Our question: among 15 crystals of space group R-3 that contain oxygen, which one has a net spin moment per atom of 0.577 μB, to within 0.060 μB? Each candidate is calculated separately with PBE+U in VASP.

From earlier calculations, we already know the volume per atom of each candidate. They are listed here.

| candidate | volume per atom (Å³) |
|---|---|
| La2CrNiO6 | 12.1 |
| NaMn8O13 | 11.4 |
| MnCr7O12 | 10.1 |
| Mn6CrCdO12 | 10.5 |
| NaV7O12 | 10.6 |
| Y4Cr3O12 | 11.2 |
| MnTl2C2O6 | 17.4 |
| KMn8O13 | 11.6 |
| Gd3YO6 | 15.9 |
| La4Mn3O12 | 12.0 |
| Mn4ZnFe3O12 | 10.5 |
| Rb2MnI6O18 | 16.9 |
| V2Ni2PbO8 | 12.6 |
| SrFe2As2O8 | 13.1 |
| Ti3TlNi4O12 | 10.5 |

Earlier results for crystals of space group R-3 that contain oxygen show that those with a larger volume per atom mostly have a smaller net spin moment per atom. We can use this to guide our choice.

Starting with La2CrNiO6, we get a net spin moment per atom of 0.000 μB. Too low. The next candidate should have a smaller volume per atom, so we take MnCr7O12, at 10.1 Å³, and get 1.250 μB. A linear estimate from the last two results suggests a volume per atom of about 11.2 Å³. Among the crystals still left, Y4Cr3O12 is nearest, at 11.2 Å³. Its result is 0.316 μB. From a linear estimate through the last two points, the target lay near a volume per atom of 10.9 Å³. The nearest candidate left was NaV7O12, with 10.6 Å³. Its result was 0.600 μB. We are now close enough to the target of 0.577 μB, and this crystal is the one we wanted.